# Effect of strain along [1-100] under uniaxial stress on the minimum direct gap of MgCd4Te5 (R3m)

Target: a minimum direct gap of 0.87 eV for MgCd4Te5 (R3m), within 0.01 eV. Setting varied: strain along [1-100] under uniaxial stress. Method: SG4 in VASP. For this question, the choice is limited to 0, +0.75, +1.5 and +2.25 %, since those are the only settings at which runs are possible.

The first run, at 0 %, gives 0.93 eV.

Starting from an extreme setting, the first result was too high. Settings on that side are exhausted by definition, so we move inward to +0.75 %. The result there is 0.91 eV.

Fitting a straight line to the last two runs gives about +2.25 %. The nearest available setting, +2.25 %, yields 0.85 eV.

Drawing a straight line through the last two results, the target falls at about +1.75 %. The nearest setting we can use is +1.5 %. It gives 0.88 eV.

This falls inside the tolerance, so no further runs are needed. In total the search took four runs.